### AlInAsP (P3m1) and its maximum zone-centre phonon frequency without LO shift: a scan of biaxial strain in the (0001) plane

Runs with PBEsol in VASP are used to determine the biaxial strain in the (0001) plane at which AlInAsP (P3m1) has a maximum zone-centre phonon frequency without LO shift of 399.21 cm⁻¹, within 0.60 cm⁻¹. Calculations are available only at -1.2, 0, +1.2 and +2.4 %.

The first run, at 0 %, gives 406.93 cm⁻¹. This is too high, and a single run does not show which way to move, so a second run is made at +1.2 %. It gives 402.95 cm⁻¹. A straight line through the last two runs reaches the target at about +2.3 %. The nearest available setting is +2.4 %, which gives 399.56 cm⁻¹. This lies within the tolerance, so the search ends here.